Here is a search problem. Which of these 9 crystals with the cubic perovskite structure has a bulk modulus of 39.44 GPa to within 5.00 GPa? We answer it with SevenNet 0.13.0 at the SevenNet-0 level, one candidate after another. Here is the formation energy of each candidate, taken from earlier calculations.

| candidate | formation energy (eV/atom) |
|---|---|
| NdCuO3 | -1.92 |
| CsMnH3 | 0.08 |
| PbTiO3 | -2.32 |
| CsNbSe3 | -0.76 |
| SrPbO3 | -1.64 |
| TaZnO3 | -1.93 |
| SrSnO3 | -2.22 |
| MgTaO3 | -2.23 |
| RuPbO3 | -0.93 |

Among crystals with the cubic perovskite structure, a higher formation energy has mostly gone with a lower bulk modulus in earlier results, which tells us where to look. The first candidate is SrSnO3. Its bulk modulus comes out as 137.13 GPa. Too high a result points to a higher formation energy, and RuPbO3, at -0.93 eV/atom, is calculated next, yielding 168.60 GPa. Contrary to what we expected, RuPbO3 is further from the target. Clearly, more than the formation energy matters. Since the result exceeds the target, the next candidate has a higher formation energy. This is CsMnH3 (0.08 eV/atom), which gives 42.15 GPa. The result is close enough, so the search can stop here with this crystal.